Searching among films with (001) faces for a given electron affinity

Which of 10 films with (001) faces has an electron affinity of 2.073 eV, within 0.200 eV? To find out, the electron affinity is calculated with PBE+D3(BJ) in GPAW for one candidate at a time. For the structures themselves, a prior relaxation with PBEsol was used.

The table that follows lists the band gap of each candidate, taken from earlier calculations.

```
candidate,crystal structure,film,band gap (eV)
Na2CdSnS4(001),I-42m,6.6 Å,0.693
GeO2(001),rutile,11.6 Å,0.533
LiSbS2(001),C2/c,8.2 Å,0.449
SiGeO4(001),P2_1/c,9.4 Å,2.486
SiO2(001),P4_12_12,8.8 Å,3.699
GaInO3(001),C2/m,11.8 Å,0.566
LiF(001),rock salt,22.0 Å,6.821
CaBr2(001),Pnnm,10.8 Å,4.285
GeSnO4(001),P2_1/c,9.8 Å,0.885
NaPF6(001),Fm-3m,3.9 Å,7.083
```

Among films with (001) faces, a larger band gap has mostly gone together with a smaller electron affinity in earlier results, and the search makes use of this.

The first candidate is GeSnO4(001), whose electron affinity comes out at 6.623 eV. With the last value too high, LiF(001) is taken next, as its band gap (6.821 eV) is larger. The calculation yields 0.798 eV. Since the value falls short of the target, the search moves to CaBr2(001), whose band gap of 4.285 eV is smaller. Its result is 2.020 eV. The crystal sought is therefore this one, found within the tolerance of the target after three runs.